Finding a crystal with a chosen bulk modulus among crystals that contain antimony

Which crystal should we pick? The candidates are 10 crystals that contain antimony. The goal is a bulk modulus of 56 GPa, within 2 GPa. We compute the bulk modulus of each candidate separately, with MACE-MPA-0 in MACE. From earlier calculations, we have the following values of volume per atom.

| candidate | volume per atom (Å³) |
|---|---|
| Al3B2Sb2As3 (R3m) | 21.6 |
| Bi2SbTe2S (P-3m1) | 30.1 |
| Li4VSbO6 (C2) | 9.7 |
| Al3SbAs2 (Cmcm) | 20.0 |
| Ga3InSbP3 (R3m) | 24.4 |
| Ge3Sb4 (P31c) | 31.5 |
| Sn2Sb2O7 (P2_1/c) | 20.1 |
| Al3InSb3N (R3m) | 24.8 |
| InBSbN (R3m) | 18.1 |
| AlGa2SbAs2 (P3m1) | 25.8 |

We can use a trend seen in crystals that contain antimony. Those with a larger volume per atom mostly have a lower bulk modulus.

Candidate one is Ga3InSbP3, with a result of 66 GPa. Since the value exceeds the target, the next candidate should have a larger volume per atom. This is AlGa2SbAs2, at 25.8 Å³, which yields 55 GPa. That is our crystal. In total we made two runs.